I looked for the biaxial strain in the (001) plane that brings the mean nearest-neighbour distance of BaTiO3 (cubic perovskite) to 2.1666 Å, within 0.0006 Å, using r2SCAN in the unnamed plane-wave code. For reference, the setup only allows runs at -0.8, 0, +0.8 and +1.6 %.

The first setting tried is 0 %, which gives 2.1625 Å.
The value so far is too low. Since stretching a crystal usually moves its atoms apart, the next setting to try is +0.8 %, which gave 2.1650 Å.
A straight-line fit to the last two runs points to about +1.31 %. The nearest setting is +1.6 %, with a result of 2.1679 Å.
So the search ends without a match. The results for +0.8 % and +1.6 % bracket 2.1666 Å, but both are outside the tolerance. The nearest is +1.6 % at 2.1679 Å, and a linear interpolation suggests the target would be reached at about +1.24 %.